# The biaxial strain in the (001) plane at which Ge2Sb2Te5 (Cm) reaches a target volume per atom

For Ge2Sb2Te5 (Cm), we search for the biaxial strain in the (001) plane that brings the volume per atom to 28.96 Å³. A result within 0.07 Å³ counts as a match. The method is PBEsol, and the program is VASP. The runs are limited to -3, -2, -1 and 0 %.

We begin with a run at -3 %. It gives 28.54 Å³. It is known that stretching a crystal usually gives it more volume. The current value is too low, so the next setting was -1 %. This run gave 29.45 Å³. The last two runs give a linear estimate of about -2.1 %. The nearest available setting is -2 %. It gives 28.99 Å³. This is within the tolerance, and the search is finished.